For CuBiTeSe (Pmc2_1), we search for the biaxial strain in the (100) plane that gives a density of 6.59 g/cm³ within 0.01 g/cm³, using PBE in GPAW 26.7.0. The data set contains runs at 0, +1, +2 and +3 % only.

Starting at 0 %, the calculation gives 6.78 g/cm³. Because the value is too high and stretching a crystal usually lowers its density, the search chooses +1 % next. That run returns 6.69 g/cm³. A straight line through the last two runs reaches the target at about +2.1 %. The nearest available setting is +2 %, which gives 6.59 g/cm³. This lies within the tolerance, so the search stops.

The table below lists every run described above, in the order we made them.

| strain (%) | density (g/cm³) |
|---|---|
| 0 | 6.78 |
| 1 | 6.69 |
| 2 | 6.59 |